# Screening crystals of two elements by their minimum direct gap

Among 13 crystals of two elements, one is sought whose minimum direct gap is 9.31 eV within 0.20 eV. Calculations with HSE06 in the unnamed plane-wave code are run on one candidate after another. From earlier calculations, we already know the formation energy of every candidate. The table lists them.

```
candidate,formation energy (eV/atom)
MgS (NiAs type),-1.5655
Mg2C3 (C2/m),0.1741
Ta2O5 (Cmmm),-2.9378
InN (wurtzite),0.0686
MgF2 (rutile),-3.6923
MgS (zinc blende),-1.5711
Ta2O5 (Pbam),-2.8635
LaN (P6_3/mmc),-1.3430
Mg2C (antifluorite),0.2127
InN (zinc blende),0.0845
Ca2C (antifluorite),0.3613
YN (rock salt),-1.8384
MgS (wurtzite),-1.5808
```

In earlier results for crystals of two elements, the minimum direct gap was mostly smaller where the formation energy was higher. This helps decide which candidate to try.

1. For LaN, the first candidate, the calculation gives 1.21 eV.
2. The value falls short, so we pick MgF2, with a lower formation energy of -3.6923 eV/atom. Its result is 9.39 eV.

Found it after two runs. The search ends.